Adjusting the strain along [100] under uniaxial stress until AlInCu2Se4 (I-4) has the wanted volume per atom

You want to know what strain along [100] under uniaxial stress brings the volume per atom of AlInCu2Se4 (I-4) to 23.621 Å³, give or take 0.020 Å³. I find out with PET-OMat-S in UPET. I can run the calculations at -3, -1.5, 0, +1.5 and +3 % and at no other settings.

Starting at 0 %, I get a value of 23.714 Å³. So far the value comes out too high. I choose -1.5 % next because stretching a crystal usually gives it more volume, and it gives 23.634 Å³. That result is close enough to 23.621 Å³, and the search ends after two runs.